At what biaxial strain in the (0001) plane does Co2Ni2Pt (R3m) reach a density of 11.84 g/cm³, to within 0.03 g/cm³? Calculations with PET-OMat-S in UPET can settle this. You can't pick an arbitrary value here. Runs are possible only at -1.2, 0, +1.2 and +2.4 %.

The first run, at +2.4 %, gives 11.45 g/cm³. The value so far is too low. Since stretching a crystal usually lowers its density, the next setting to try is 0 %, and that gives 11.83 g/cm³. That meets the target within the tolerance, and the search ends here.